Among 12 crystals that contain antimony, a crystal with a mean nearest-neighbour distance of 2.5770 Å, within 0.0200 Å, is sought. Candidates are calculated one after another with LDA, using SIESTA. For all candidates, the mean atomic mass is available beforehand, as listed below.

```
candidate      structure  mean atomic mass (u)
In2BiSb             P4mm                   140
Zn3Sb         Cu3Au type                    79
Sn2SbI             P-6m2                   122
Al5SbAs2P2           R3m                    47
GaInBiSb             R3m                   129
Ni3Sn2Sb          P6/mmm                    89
PdSb           NiAs type                   114
AuSn2SbTe5          P3m1                   133
ZnSbAsO           P4/nmm                    70
GaBSbP              P3m1                    58
In7Au4Sb            Amm2                   143
Al5Ga2Sb2As5         R3m                    64
```

Among crystals that contain antimony, earlier results indicate that a higher mean atomic mass mostly goes with a larger mean nearest-neighbour distance. The search uses this as a guide.

The first calculation concerns ZnSbAsO. Its mean nearest-neighbour distance comes out at 2.4044 Å.

As the value is too low, a candidate with a higher mean atomic mass is selected, namely Ni3Sn2Sb, with 89 u. Its result is 2.5803 Å.

This satisfies the tolerance, so the crystal is the one sought. The search required two runs in total.